Among 14 crystals of space group Cm, we look for one with a minimum optical phonon frequency of 43 cm⁻¹, to within 3 cm⁻¹. Each candidate is calculated in turn with PBE, using the unnamed code.

Earlier calculations give the mean nearest-neighbour distance of each candidate, as listed below.

| candidate | mean nearest-neighbour distance (Å) |
|---|---|
| GaIn3N4 | 2.0741 |
| AlIn5N6 | 2.0618 |
| Sc3AlGa2N6 | 1.9873 |
| Si5Sn2Pb | 2.5089 |
| GaIn3Sb4 | 2.7860 |
| ScAlIn2N4 | 2.0199 |
| AlGa3As2P2 | 2.4110 |
| Sc2Nb2AgAu | 2.9651 |
| Ge3C | 2.0677 |
| AlGaInN3 | 1.9588 |
| GaIn3P4 | 2.4851 |
| TaNb2P3 | 2.5387 |
| Ga3InO6 | 1.9076 |
| GaIn3As4 | 2.5867 |

We are guided by earlier results for crystals of space group Cm, in which those with a larger mean nearest-neighbour distance mostly show a lower minimum optical phonon frequency.

Our first choice is GaIn3P4. The result is 53 cm⁻¹.

That is too high, so we turn to a crystal with a larger mean nearest-neighbour distance: GaIn3As4, whose mean nearest-neighbour distance is 2.5867 Å. It gives 40 cm⁻¹.

With this crystal the target of 43 cm⁻¹ is met, and the search ends after two runs.